Which of 8 crystals that contain silicon has a minimum direct gap of 1.70 eV, within 0.20 eV, is examined here with PBE in Quantum ESPRESSO, the minimum direct gap being calculated for one candidate at a time. The geometries used here had been obtained beforehand by relaxation with r2SCAN. The mean atomic mass is already known for each candidate and is listed in the following table.

\begin{tabular}{lr}
\hline
candidate & mean atomic mass (u) \\
\hline
SiGe5 (P3m1) & 65 \\
HfTi2SiO8 (Pm) & 36 \\
SiO2 (P3\_221) & 20 \\
Hf3Si3N8 (C2) & 52 \\
ZrSiGe2O8 (Cmmm) & 33 \\
HfTiSi2O8 (Pmmm) & 34 \\
ZrSiN2O (Cc) & 33 \\
SiO2 (P4\_12\_12) & 20 \\
\hline
\end{tabular}

The choice of candidates was guided by earlier results for crystals that contain silicon, according to which those with a higher mean atomic mass mostly show a smaller minimum direct gap.

A value of 2.27 eV is found for the first candidate, ZrSiGe2O8. The value is too high, and HfTi2SiO8, having a higher mean atomic mass of 36 u, is therefore examined. It gives 1.78 eV. This crystal is therefore the one that was sought, and the search was concluded after two runs.